## A wanted minimum optical phonon frequency among crystals that contain indium

We calculate the minimum optical phonon frequency of 11 crystals that contain indium one after another, with LDA in CP2K 2026.2, until one lands within 1 cm⁻¹ of 15 cm⁻¹. Earlier calculations supply the volumes per atom listed here for all candidates.

| candidate | structure | volume per atom (Å³) |
|---|---|---|
| In2BrClO2 | Pmm2 | 19.685 |
| AlIn5Bi6 | P-4m2 | 28.393 |
| In4Sb3P | P-4m2 | 31.357 |
| In2SbP | P-4m2 | 29.099 |
| InSbTe2S | R3m | 27.208 |
| GaInS3 | Cmc2_1 | 21.409 |
| GaInCu2O4 | C2/m | 12.081 |
| AlIn2AsN2 | P3m1 | 16.682 |
| Ga2InSb3 | I-4m2 | 29.736 |
| InTe | P6_3/mmc | 34.504 |
| In6As5N | P31m | 25.041 |

For crystals that contain indium, earlier results link a larger volume per atom to a lower minimum optical phonon frequency in most cases. The search uses this to pick candidates.

The first calculation treats AlIn2AsN2 and yields 28 cm⁻¹. The value is too high. Next comes GaInS3, with a larger volume per atom of 21.409 Å³, and it gives 43 cm⁻¹. Contrary to the guide, the result for GaInS3 drifts from the target. The volume per atom is only part of the picture. Since the value is too high, we choose In4Sb3P, whose volume per atom is larger at 31.357 Å³. Its result is 35 cm⁻¹. That is too high, so the next candidate has a larger volume per atom: InTe, at 34.504 Å³. It gives 15 cm⁻¹. This crystal is the one the search looks for, and the search ends after four runs.